**Which of the films that contain rubidium has the wanted electron affinity**

The target is an electron affinity of 1.204 eV, within 0.100 eV. There are 12 films that contain rubidium to choose from. Candidates are calculated one by one, using PBE in CP2K. The structures came from an earlier relaxation. That relaxation used PBEsol. Earlier calculations give the band gap of each candidate. The table lists them.

\begin{tabular}{lrrr}
\hline
candidate & crystal structure & film & band gap (eV) \\
\hline
RbNaLi2O2(100) & Pmn2\_1 & 5.2 Å & 1.4 \\
RbYCdAs2(010) & Cmc2\_1 & 15.0 Å & 0.4 \\
Rb4HCl3(110) & P4/mmm & 16.2 Å & 3.1 \\
CsRbNiF6(110) & F-43m & 6.1 Å & 1.9 \\
CsRbCl2(10-10) & P-3m1 & 12.0 Å & 4.5 \\
Cs3RbI2Br2(10-10) & R-3m & 7.4 Å & 2.7 \\
CsRbPt3S4(110) & Fmm2 & 5.5 Å & 0.3 \\
RbMo3Te3(0001) & P6\_3/m & 4.6 Å & 0.2 \\
RbTlO(100) & P4/nmm & 7.6 Å & 0.8 \\
Rb2CdCl4(100) & I4/mmm & 7.8 Å & 3.2 \\
Rb2K3Cl5(010) & C2/m & 10.7 Å & 4.3 \\
CsRbTiF6(11-20) & P3m1 & 6.0 Å & 5.0 \\
\hline
\end{tabular}

Earlier results cover films that contain rubidium. In them, the electron affinity is mostly smaller where the band gap is larger. This helps decide which candidate to try. The first candidate is RbYCdAs2(010). Its electron affinity comes out at 3.071 eV. That is too high. So the next crystal should have a larger band gap. The choice is Cs3RbI2Br2(10-10), with a band gap of 2.7 eV. It gives 1.848 eV. A linear estimate from the last two results gives a band gap of about 3.9 eV. Rb2K3Cl5(010) is nearest among those left. Its band gap is 4.3 eV, and it gives 1.156 eV. This is the crystal we were looking for.